**The density of Al4Ni3Pt (P4/mmm) as a function of biaxial strain in the (100) plane**

The aim here is to find the biaxial strain in the (100) plane at which the density of Al4Ni3Pt (P4/mmm) reaches 7.69 g/cm³, within 0.01 g/cm³. The calculations use PBE in VASP 6.6.1. Only the settings -1, 0, +1 and +2 % were available for the calculations.

At 0 %, the first calculation gives 7.77 g/cm³. The value so far is too high. Since stretching a crystal usually lowers its density, the next setting should lie on the side that corrects this, so we try +2 %, which gives 7.69 g/cm³. Since the result now agrees with the target within the tolerance, no further runs are needed.